Among 11 crystals of three elements, we look for one whose volume per atom is 29.39 Å³, give or take 0.70 Å³, using r2SCAN in VASP 6.6.1 to calculate one candidate after another. The mean atomic mass of every candidate is already known and listed below.

```
candidate,mean atomic mass (u)
AlGa2P3 (Cc),43.23
Sn3TeSe2 (P2/m),106.95
ZrHfSi4 (C2/m),63.68
HfMoSi2 (Pmm2),82.65
Ni3AuSn4 (Pmma),105.99
VCu3Te4 (P-43m),94.00
HfTaSi (Ima2),129.17
MgCd4O5 (R-3m),55.39
Ta2PtO6 (P4_2/mnm),72.55
GeSnTe2 (Imma),111.63
ZrWSi2 (Pmc2_1),82.81
```

Earlier results for crystals of three elements show that those with a higher mean atomic mass mostly have a larger volume per atom. This guides the choice of the next candidate.

1. We begin with ZrHfSi4. Its volume per atom comes out as 16.47 Å³.
2. Since the result is too low, the search turns to GeSnTe2, whose mean atomic mass is higher at 111.63 u. Its result is 29.50 Å³.

This crystal meets the target, and the search stops here.